# Screening sheets that contain tungsten by effective hole mass

Target: an effective hole mass of 0.514 mₑ, within 0.020 mₑ. Candidates: 16 sheets that contain tungsten. Method: PBE+D3(BJ) in GPAW, one candidate per run. The minimum direct gap of every candidate is known from earlier calculations:

```
candidate          form  minimum direct gap (eV)
W3Se2S4    single layer                    1.854
WSe2       single layer                    1.679
WS2            4 layers                    1.693
W2SeS3     single layer                    1.821
W3SeS5     single layer                    1.885
W3MoS8     single layer                    1.821
WMoS4      single layer                    1.780
WMoSe4         3 layers                    1.209
WMo2Se4S2  single layer                    1.609
WMoTe4     single layer                    1.157
W2Se3S     single layer                    1.665
WTeS           3 layers                    1.529
WMoO4      single layer                    1.726
WMo2Se3S3  single layer                    1.647
WMoSe3S        2 layers                    1.289
W2MoSe2S4  single layer                    1.734
```

In earlier results for sheets that contain tungsten, those with a larger minimum direct gap mostly have a smaller effective hole mass. The choice of candidate follows this trend. The first run, on W3MoS8, yields 0.458 mₑ. Too low, so the search moves to a smaller minimum direct gap and takes WMoS4 (1.780 eV), which yields 0.501 mₑ. This crystal is the one sought, and the search ends.